Target: a band gap of 2.95 eV for KLaHfTiO6 (F-43m), within 0.01 eV. Variable: pressure. Method: r2SCAN+rVV10 in VASP. The geometries come from an earlier relaxation with r2SCAN. Only the following settings are available: 0, 3, 6, 9 and 12 GPa.

The first run is at 0 GPa. It gives 2.83 eV. The first run used a setting at one end of the range. Its result was too low. Only settings on one side remain. The next run uses 3 GPa and gives 2.87 eV. A straight line through the last two runs reaches the target at about 9.0 GPa. The nearest available setting is 9 GPa. It gives 2.95 eV. The target was 2.95 eV. This result is within the tolerance, so the search ends.